For Al3GaSb4 (Pm), the Young's modulus depends on the share of Sb replaced by As. The search seeks a Young's modulus of 75 GPa, within 1 GPa. The calculations use UPET with PET-MAD-S 1.6. Runs can be made at 0, 25, 50, 75 and 100 % only.

The search starts at 75 %. This gives 91 GPa. The result is too high. A second run at 50 % shows the direction. It gives 85 GPa. A linear estimate from the last two runs puts the target near 8 %. The closest setting is 0 %, which gives 71 GPa. The last two runs define a straight line. It meets the target at about 14 %. The next run is at 25 %, the nearest setting. The result is 77 GPa. Between the neighbouring settings 0 % and 25 %, the result crosses the target of 75 GPa. Both results remain outside the tolerance. Of the two, 25 % comes closest, with 77 GPa. By a straight line, the target would be reached at about 17 %.